At which share of Ga replaced by Al does GaAs (zinc blende) have a longitudinal speed of sound of 5.332 km/s, within 0.050 km/s? To find out, we run PET-OMAD-S calculations in UPET 0.3.1 at several settings. Calculations are available only at 0, 25, 50, 75 and 100 %, so the answer has to be chosen from among these settings.

Starting at 100 %, the result is 5.613 km/s.

We started at one end of the available settings, and the value there is too high. Only the settings on the opposite side can help, so the next run uses 75 % and yields 5.311 km/s. That is the answer: 75 %, with a value of 5.311 km/s, meets the target of 5.332 km/s, found after two runs.